## Finding a match for a specified minimum direct gap among crystals that contain tellurium

We searched among 12 crystals that contain tellurium for one with a minimum direct gap of 0.21 eV, within 0.03 eV, calculating the minimum direct gap with rVV10 in the unnamed code for one candidate at a time. Values of the mean nearest-neighbour distance for all candidates are available from earlier calculations and are listed below.

<table>
<tr><th>candidate</th><th>structure</th><th>mean nearest-neighbour distance (Å)</th></tr>
<tr><td>SbTeI</td><td>P3m1</td><td>3.11</td></tr>
<tr><td>Bi2Te3</td><td>R-3m</td><td>3.16</td></tr>
<tr><td>Ge3Sn3Te3SeS2</td><td>Cm</td><td>2.83</td></tr>
<tr><td>MoTeS</td><td>Cm</td><td>2.54</td></tr>
<tr><td>AlSiTe3</td><td>P-31m</td><td>2.57</td></tr>
<tr><td>ScSbTe2Se</td><td>R3m</td><td>2.89</td></tr>
<tr><td>WMo3Te4Se4</td><td>Imm2</td><td>2.64</td></tr>
<tr><td>CdPbTe2</td><td>P6_3mc</td><td>2.93</td></tr>
<tr><td>Zn3SnTeSe3</td><td>Pm</td><td>2.56</td></tr>
<tr><td>Na2TeO3</td><td>Pma2</td><td>2.05</td></tr>
<tr><td>W2Mo2Te5Se2S</td><td>Cm</td><td>2.62</td></tr>
<tr><td>W3Te5Se</td><td>Cm</td><td>2.68</td></tr>
</table>

Among crystals that contain tellurium, earlier results indicate that a larger mean nearest-neighbour distance is mostly accompanied by a smaller minimum direct gap. This relation was used to select the next candidate.

1. We began with Na2TeO3, for which the calculation yields 3.03 eV.
2. The value exceeds the target, and we therefore selected SbTeI, whose mean nearest-neighbour distance of 3.11 Å is larger. Its calculation gives 0.73 eV.
3. This is above the target, so we turned to a crystal with a larger mean nearest-neighbour distance, namely Bi2Te3 (3.16 Å), which gives 0.23 eV.

This result, 0.23 eV for Bi2Te3, meets the target of 0.21 eV after three runs.